### Finding the biaxial strain in the (001) plane that gives Fe2Co3Ni3 (P-4m2) a chosen volume per atom

This part searches for a value of the biaxial strain in the (001) plane that brings the volume per atom of Fe2Co3Ni3 (P-4m2) to 10.86 Å³. Results within 0.01 Å³ count as a match. The method is PBE, and the program is VASP 6.6.1. The calculations can only be done at -2.4, -1.6, -0.8 and 0 %.

The first run, at 0 %, gives 11.07 Å³. So far the result is too high. Since stretching a crystal usually gives it more volume, the next setting should be −0.8 %. The run with −0.8 % gives 11.00 Å³. I drew a straight line through the last two results. It meets the target at about −2.40 %. The nearest setting is −2.4 %, which gives 10.85 Å³. This is within the tolerance. The search is complete.